To find which of 16 crystals that contain lead has an effective electron mass of 0.774 mₑ within 0.030 mₑ, I calculated the candidates one by one using VASP 6.6.1 at the r2SCAN level. I took the structures from an earlier relaxation with PBE.

The table below lists the minimum direct gap of each candidate, taken from earlier calculations.

```
candidate            minimum direct gap (eV)
LiPb2IO6 (Fm-3m)                        2.82
Ta2Pb2O7 (Fd-3m)                        1.87
ZrPbSeO2 (P4/mmm)                       1.48
Mg3PbS4 (R3m)                           1.97
ScTaPb2O6 (Pmm2)                        3.23
HfAl2PbO6 (R32)                         3.53
GaPb3PO7 (P6_3mc)                       2.95
Ge3PbSe3S (R3m)                         0.57
CaPbO2 (Pmma)                           1.90
SrPbCl4 (R-3m)                          4.60
K2Si2Pb2O7 (P-3)                        3.67
Sn2Pb3Te3Se2 (I4mm)                     0.36
MgCdPb2O6 (R3)                          0.76
Pb6Te5O (C2/m)                          0.93
Sr2TiPbO6 (P4/mmm)                      1.09
TiSnPb2O6 (Fm-3m)                       3.02
```

The choice was guided by earlier results for crystals that contain lead, in which a larger minimum direct gap mostly came with a larger effective electron mass.

A first calculation for ZrPbSeO2 gave 0.158 mₑ. This is too low, so I turned to a crystal with a larger minimum direct gap: K2Si2Pb2O7, whose minimum direct gap is 3.67 eV. It gave 0.559 mₑ. With the result too low, a larger minimum direct gap was called for, and SrPbCl4 (4.60 eV) came next, giving 0.779 mₑ. Its value matches the target of 0.774 mₑ within the tolerance, so this is the crystal I was looking for.